This part of the report searches 14 crystals of three elements for one with an electronic permittivity of 2.94, within 0.10, and the electronic permittivity of each candidate is calculated in turn with PBE+D3(BJ) in Quantum ESPRESSO. These calculations start from crystal structures which had been relaxed with PBEsol beforehand. For each of the candidates, the minimum direct gap had already been calculated previously, and the values are listed below.

```
candidate  structure  minimum direct gap (eV)
LaIO          P4/nmm                      3.3
KClO3            R3m                      5.1
Al3As2P         P3m1                      2.1
KIO3             R3m                      2.2
LaClO         P4/nmm                      4.1
Ca3CdO4         Cmmm                      3.0
SiGeO4          Cmmm                      3.1
Rb2SnCl6       Fm-3m                      2.5
Cs2TeCl6       Fm-3m                      2.8
Na3BrCl2       P-6m2                      4.0
KBrO3            R3m                      3.6
Li3Cl2F       I4/mmm                      6.4
Al3InN4         P3m1                      1.5
Na3Cl2F       I4/mmm                      5.0
```

Among crystals of three elements, previous results suggest that when the minimum direct gap is larger, the electronic permittivity is mostly lower, so this relation was used to select candidates. The first calculation was done for Na3Cl2F, and the result is 2.34. The value is below the target, so the search moves to a candidate with a smaller minimum direct gap. This is Na3BrCl2, whose minimum direct gap is 4.0 eV, and it gives 2.65. A straight line through the last two results puts the target at a minimum direct gap of about 3.1 eV. Of the remaining candidates, SiGeO4 comes closest with 3.1 eV, and it gives 3.86. From a linear estimate based on the last two results, the target lies at a minimum direct gap of about 3.8 eV. I therefore chose KBrO3, the nearest remaining candidate with 3.6 eV, which gives 3.00. This value is sufficiently close to the target, so this crystal is the one the search was aiming for.